We want the density of TaW3Te2S6 (P3m1) to come to 8.556 g/cm³, within 0.006 g/cm³, by changing the strain along [1-100] under uniaxial stress. Calculations with PBE+D3(BJ) in the unnamed plane-wave code show when it does. Keep in mind that runs can be done at -0.75, 0, +0.75 and +1.5 % and nowhere in between.

We start at -0.75 % and get 8.600 g/cm³. So far the result is too high. We know that stretching a crystal usually lowers its density, so we move to +0.75 % and get 8.543 g/cm³. Since the target falls between the runs at -0.75 % and +0.75 %, the next run is at 0 %, in between: 8.572 g/cm³. The target 8.556 g/cm³ falls between the results of the neighbouring settings 0 % and +0.75 %. Both are outside the tolerance, so no setting succeeds. The nearest is +0.75 % with 8.543 g/cm³, and a line through both results crosses the target at roughly +0.41 %.

All runs described so far are collected in the following table in the order of calculation.

| strain (%) | density (g/cm³) |
|---|---|
| -0.75 | 8.600 |
| 0.75 | 8.543 |
| 0 | 8.572 |